The aim is to find the share of Zn replaced by Mg at which Zn2SiGeN4 (P2_1) has a Debye temperature of 743 K to within 4 K, using PET-OMat-S in UPET 0.3.1. Calculations can only be run at the following settings: 25, 50, 75 and 100 %.

At 50 % the result is 690 K. The value lies below the target, so a second point at 25 % was calculated to fix the direction. It gives 670 K. The result moved away from the target, so the next run is at 75 %, in the opposite direction, giving 715 K. The change was in the right direction but too small, so the next run is at 100 %, giving 743 K. That falls within the tolerance, which ends the search after four runs.